The aim is to find the biaxial strain in the (001) plane that brings the mean nearest-neighbour distance of TiWO5 (Pmn2_1) to 1.8131 Å, within 0.0005 Å. We answer this with PET-OMAD-S in UPET. The available settings are limited to -2.4, -1.2, 0, +1.2 and +2.4 %.

At 0 %, the first calculation yields 1.8098 Å. The value falls short of the target. To find the direction, we run a second calculation at −1.2 %, which gives 1.8104 Å.

We extend the step to −2.4 %, since the last change is in the right direction but insufficient. The result is 1.8130 Å. The search therefore ends after three runs, since the result falls within the tolerance.

The following table collects every run from this section, in the order of execution.

| strain (%) | mean nearest-neighbour distance (Å) |
|---|---|
| 0 | 1.8098 |
| −1.2 | 1.8104 |
| −2.4 | 1.8130 |